The aim is an ionisation energy of 4.92 eV (within 0.10 eV) among 12 films with (100) faces. PBE calculations in VASP 6.6.1 treat one candidate at a time.

Earlier calculations give the band gap of each candidate, as listed below.

| candidate | crystal structure | film | band gap (eV) |
|---|---|---|---|
| ZrHfO4(100) | Cmmm | 10.3 Å | 2.6 |
| ZnGeN2(100) | Pna2_1 | 13.8 Å | 1.0 |
| Al6Sb2AsP3(100) | C2 | 6.1 Å | 0.4 |
| Si2Sn(100) | I-4m2 | 6.2 Å, H-capped | 1.0 |
| SrCaSi(100) | Pnma | 8.1 Å | 0.2 |
| Ga2O3(100) | – | 12 Å, Ga at the surface | 2.0 |
| ZrO2(100) | P4_2/mnm | 4.9 Å | 4.2 |
| TiWO5(100) | Pmn2_1 | 5.7 Å | 1.9 |
| AlGa4As5(100) | I-4 | 18.2 Å | 0.8 |
| CdHg4Se5(100) | I-4m2 | 6.6 Å | 0.7 |
| CsAuBr3(100) | I4/mmm | 15.9 Å | 1.1 |
| NbVO4(100) | Imm2 | 4.0 Å | 0.3 |

The choice of candidates relies on a trend from earlier results for films with (100) faces: a larger band gap mostly goes with a higher ionisation energy.

For CdHg4Se5(100), the first candidate, the calculated ionisation energy is 5.35 eV. A smaller band gap is needed, and Al6Sb2AsP3(100) (0.4 eV) is calculated next, returning 5.34 eV. Next is SrCaSi(100), whose band gap of 0.2 eV is smaller. Its result is 2.21 eV. Next is NbVO4(100), whose band gap of 0.3 eV is larger. Its result is 4.22 eV. Combining the completed calculations with the search criterion places the band gap of the sought crystal between 0.3 eV and 0.4 eV. None of the untested candidates lies within this window. Among the crystals computed so far, Al6Sb2AsP3(100) came closest, with 5.34 eV.